At what pressure does Sc2Ge2Te3S2 (Cm) attain a band gap of 0.55 eV, to within 0.02 eV? Calculations with PBE in VASP 6.6.1 are used to answer this. Calculations are available only at the following settings: 0, 1.5, 3 and 6 GPa.

The initial setting is 0 GPa. This gives 0.72 eV. The first run used the extreme setting, and the value it gave is too high. Only settings on one side of the range remain, so 1.5 GPa is tried next. It gives 0.55 eV. This agrees with the target of 0.55 eV within the tolerance, and the search ends after two runs.